Finding the share of S replaced by Te that gives ZrS3 (P2_1/m) a chosen formation energy

The formation energy of ZrS3 (P2_1/m) is to be brought to −0.925 eV/atom, within 0.030 eV/atom, by a suitable choice of share of S replaced by Te. The calculations use r2SCAN+D3(BJ) in GPAW. The choice is limited to 0, 33.3, 66.7, 83.3 and 100 %, since these are the only settings at which runs can be made.

The first run, at 0 %, gives −1.543 eV/atom. The first run used a setting at one end of the available range, and its result was too low. Only settings on one side of it remain, so the next run uses 66.7 %, which gives −1.037 eV/atom. A straight line through the last two runs reaches the target at about 81 %. The nearest available setting is 83.3 %, which gives −0.934 eV/atom. This meets the target of −0.925 eV/atom within the tolerance, and no further runs are needed.